### Screening crystals that contain caesium for a required minimum direct gap

The task is to find which of 11 crystals that contain caesium has a minimum direct gap of 2.23 eV, within 0.05 eV. The minimum direct gap is computed with TPSS in VASP, one candidate at a time. From earlier calculations, the formation energy of each candidate is already known:

```
candidate,structure,formation energy (eV/atom)
CsRbAgSbCl6,F-43m,-1.2919
CsSnI3,cubic perovskite,-1.0633
CsPbI3,cubic perovskite,-1.1223
Cs3SbAsI9,P3m1,-0.9774
Cs3SbAsBr9,P3m1,-1.2429
Cs2SrV4O12,P4/mmm,-2.4619
Cs3SbAsCl9,P3m1,-1.4141
CsRbAgBiCl6,F-43m,-1.3502
Cs2CaV4O12,P4/mmm,-2.4433
Cs2BaV4O12,P4/mmm,-2.4691
CsLiTe,P4/nmm,-1.1379
```

Among crystals that contain caesium, a higher formation energy has mostly gone with a smaller minimum direct gap in earlier results, and this guides which candidate to try next.

We start with Cs3SbAsCl9. It gives 2.71 eV.

Since the value is too high, the next choice is Cs3SbAsI9, whose formation energy of -0.9774 eV/atom is higher. It yields 1.75 eV.

A straight line through the last two results suggests a formation energy near -1.1957 eV/atom. Cs3SbAsBr9, at -1.2429 eV/atom, is the nearest remaining candidate and yields 2.22 eV.

This is close enough to the target, and the search among the candidates ends here after three runs.